### Screening films with (001) faces for a chosen electron affinity

The question is which of 9 films with (001) faces has an electron affinity of 3.403 eV, within 0.100 eV. The electron affinity is calculated for one candidate at a time with PBE in CP2K 2026.2. Before these calculations, all structures had been relaxed with PBEsol. The candidates and their band gaps, as obtained in earlier calculations, are as follows:

| candidate | crystal structure | film | band gap (eV) |
|---|---|---|---|
| PdPtTe4(001) | P2_1/c | 6.6 Å | 0.252 |
| MgZr2O5(001) | Cmcm | 15.6 Å | 3.902 |
| Ir2SbAsS2(001) | P2_1 | 17.7 Å | 0.461 |
| LaScO3(001) | Pnma | 8.5 Å | 3.615 |
| RbLiF2(001) | C2/c | 7.7 Å | 5.173 |
| BaSrSnO4(001) | – | 13 Å, Sr at the surface | 2.496 |
| ZrSeO(001) | P2_13 | 11.6 Å | 1.472 |
| SnS2(001) | Fd-3m | 10.4 Å | 0.893 |
| ZnP2(001) | P4_32_12 | 4.6 Å | 1.543 |

In earlier results for films with (001) faces, those with a larger band gap have mostly had a smaller electron affinity, and this guides the choice here.

MgZr2O5(001) was calculated first and gives an electron affinity of 1.479 eV. The result is too low, so a crystal whose band gap is smaller comes next. That is ZnP2(001) (1.543 eV), which gives 3.447 eV. This is the crystal we were looking for, so the search stops here.